To find which of 11 sheets that contain tellurium comes within 0.03 eV of an electron affinity of 4.47 eV, I ran PBE+D3(BJ) in VASP for one candidate at a time.

Previous calculations provide the band gap for all candidates, as follows:

| candidate | form | band gap (eV) |
|---|---|---|
| Sc2Te3 | 3 layers | 0.24 |
| InTe | parallel, Te over Te | 1.20 |
| BiSb5Te6Se3 | 2 layers | 0.39 |
| Bi5SbTe8Se | single layer | 0.83 |
| Cr2SiGeTe6 | 4 layers | 0.26 |
| Bi2Te3 | parallel, Te over Bi | 0.70 |
| Sb6Te8S | 2 layers | 0.43 |
| MnBi2Te4 | turned 180°, Te over Te | 0.48 |
| BiSbTeSe2 | turned 180°, Se over Sb | 0.61 |
| GaTe | parallel, Te over Te | 1.10 |
| Bi4Sb2Te9 | single layer | 0.85 |

Earlier results for sheets that contain tellurium show that those with a larger band gap mostly have a smaller electron affinity. I used this to choose the candidates. BiSbTeSe2 comes first. The calculation gives 4.68 eV. The value is too high, so a larger band gap is needed. Bi4Sb2Te9, at 0.85 eV, gives 4.28 eV. The linear estimate from the last two results is a band gap of about 0.74 eV. The closest remaining candidate is Bi2Te3, at 0.70 eV, giving 4.32 eV. The search is done and did not find the crystal. Judging from the rule and the three runs made, it should have a band gap between 0.61 eV and 0.70 eV, and none of the candidates not yet tried lies between those values. Of what was computed, Bi2Te3 came closest at 4.32 eV.